Tuning the in-plane stress of ZrSe2 (R-3m) by biaxial strain in the (0001) plane

Using VASP 6.6.1 and r2SCAN+D3(BJ), a series of runs was performed on ZrSe2 (R-3m) to locate the biaxial strain in the (0001) plane at which its in-plane stress equals −1.1 GPa within 0.2 GPa. Calculations are available only at -1.5, -0.75, +0.75 and +1.5 %.

Starting at +1.5 %, the calculation returns 1.9 GPa.
The result up to this point is too high. Given that more stretching needs more tensile stress, the setting +0.75 % is taken next, and it gives 1.0 GPa.
According to a straight line through the last two values, the target should be met at roughly −1.00 %. The run at −0.75 %, the nearest setting available, gives −1.0 GPa.
The tolerance is satisfied with this run, which concludes the search after three runs.